To find which of 12 crystals that contain gallium reaches a band gap of 2.4 eV within 0.1 eV, the candidates are calculated one after another with the unnamed code at the r2SCAN level. For each of the candidates, the mean nearest-neighbour distance has already been calculated in earlier work, and these values are collected in the table below.

```
candidate    structure  mean nearest-neighbour distance (Å)
Y3Ga8             Immm                                2.637
Sc2GaCu         P4/mmm                                2.855
Al2Ga2InP5        Imm2                                2.389
Ga7BAs8             Pm                                2.333
Al2Ga2Sb3As        R3m                                2.582
AlGaBi2          I-42d                                2.752
AlGa2AsP2         P3m1                                2.380
Al2GaInSb4          Cm                                2.686
YGaIn2O6            R3                                2.056
GaAuTe2          I-42d                                2.675
Ga2CdO4            I-4                                1.891
AlGaSbP         P222_1                                2.470
```

Since earlier results for crystals that contain gallium show that those with a larger mean nearest-neighbour distance mostly have a smaller band gap, the mean nearest-neighbour distance of each candidate offered a guide to where its band gap would lie.

The first candidate is AlGaSbP, whose band gap comes out as 0.8 eV. The value lies below the target, which points to a candidate whose mean nearest-neighbour distance is smaller. For Ga2CdO4, with 1.891 Å, the result is 2.4 eV. The crystal thus satisfies the requirement, and the search concluded after two runs.